Determination of the biaxial strain in the (100) plane that yields a target mean nearest-neighbour distance in Ga3AlN4 (Cm)

This section determines the biaxial strain in the (100) plane at which the mean nearest-neighbour distance of Ga3AlN4 (Cm) equals 1.9456 Å to within 0.0010 Å, using PBE calculations in VASP. Within the present scheme, calculations are possible exclusively at 0, +1, +2 and +3 %.

The initial run is made at 0 % and yields 1.9357 Å.
The current value is too low. It is known that stretching a crystal usually moves its atoms apart. The search therefore moves to +1 %, which yields 1.9454 Å.
At +1 %, the value of 1.9454 Å falls within the tolerance, which concludes the search after two runs.